It was to be found at which strain along [0001] under uniaxial stress the uniaxial stress of SiGe (P3m1) comes to −1.576 GPa, within 0.300 GPa. For this, calculations were run with PBEsol in GPAW. No runs can be made at settings other than -2, -1, +1 and +2 %.

First, a run at +2 % was made, giving 3.116 GPa. So far the value is too high. The next setting, +1 %, was picked on the side indicated by the fact that more stretching needs more tensile stress, and it gave 1.577 GPa. A linear estimate from the last two runs puts the target at about −1.0 %, so the nearest setting available, −1 %, was used next. It gave −1.607 GPa. With this result the target of −1.576 GPa is reached within the tolerance, and the search was ended after three runs.

The runs referred to above are summarised in the following table, in the order in which they were performed.

```
strain (%)  uniaxial stress (GPa)
2                           3.116
1                           1.577
−1                         −1.607
```